## Locating a wanted density among crystals of space group Pmn2_1

Among 9 crystals of space group Pmn2_1, the aim is to find a crystal with a density of 6.894 g/cm³, within 0.200 g/cm³. The calculations use PBEsol in Quantum ESPRESSO and treat one candidate at a time. The candidates are listed below together with their known mean atomic masses.

```
candidate   mean atomic mass (u)
TiMoP                      58.26
PdIrSi2                    88.70
PtIrSi2                   110.87
TiSiN                      29.99
NiIrSi2                    76.77
Mg2TeS                     52.07
GaIn2Sb2As                102.97
CoRuSiGe                   65.18
HgGeSe2                   107.79
```

The search is guided by earlier results for crystals of space group Pmn2_1, in which those with a higher mean atomic mass mostly also have a higher density. Mg2TeS is calculated first. Its density is 3.170 g/cm³. The result lies below the target. The next candidate therefore has a higher mean atomic mass: NiIrSi2, at 76.77 u, which gives 9.717 g/cm³. The last two results, joined by a straight line, point to a mean atomic mass of about 66.12 u. Running CoRuSiGe (65.18 u), the nearest remaining, gives 8.307 g/cm³. A straight line through the last two results puts the target at a mean atomic mass of about 53.57 u. Of the candidates left, TiMoP comes nearest (58.26 u), and it gives 6.917 g/cm³. The crystal therefore meets the condition, and no further candidates need to be checked.